The share of Se replaced by S needed for a target lattice parameter c in KLiSe (P4/nmm)

Goal: find the share of Se replaced by S that brings the lattice parameter c of KLiSe (P4/nmm) to 7.0497 Å, give or take 0.0100 Å. Method: PET-OMAD-S, code: UPET 0.3.1. Only 0, 25, 50, 75 and 100 % are available as settings for a run.

The first run, at 0 %, gives 7.1866 Å. Because the first run already used an extreme setting and its value was too high, the search can only move in one direction. We tried 25 % next, which gives 7.1172 Å.

From the last two runs, a straight line predicts the target at roughly 49 %. The nearest setting on offer is 50 %. It yields 7.0441 Å. That is close enough to 7.0497 Å to count, so the search ends after three runs.